One at a time, 9 crystals of space group P4/mmm that contain oxygen are calculated with PBEsol in VASP until one reaches a bulk modulus of 124 GPa, within 3 GPa. For each candidate, the volume per atom from earlier calculations is as follows:

```
candidate	volume per atom (Å³)
SrZrSeO2	18.63
Zr2CO	12.21
BaNbPO2	16.91
Ca2ZrTiO6	12.57
BaMgO2	16.38
ZrHfPb2O6	14.04
LaMgNO	15.07
LuBi2ClO4	16.07
SrPdO2	13.85
```

Earlier results for crystals of space group P4/mmm that contain oxygen show that a larger volume per atom mostly goes with a lower bulk modulus. This guides the choice. First calculated is ZrHfPb2O6: 176 GPa. A larger volume per atom should lower the result, so LuBi2ClO4 (16.07 Å³) follows and gives 81 GPa. Linear estimate: a volume per atom of about 15.15 Å³. Nearest remaining candidate: LaMgNO, at 15.07 Å³, giving 126 GPa. This is the crystal the search was looking for.